At which strain along [001] under uniaxial stress does the density of ScN (rock salt) come to 4.355 g/cm³, within 0.004 g/cm³? We answer this with AM05 runs in Quantum ESPRESSO. We can run the calculations only at 0, +1, +2 and +3 %.

The run at 0 % gives 4.383 g/cm³. So far the value is too high, and stretching a crystal usually lowers its density. This points to +1 % as the next setting. It gives 4.356 g/cm³. The value is close enough to 4.355 g/cm³, so the search closes after two runs.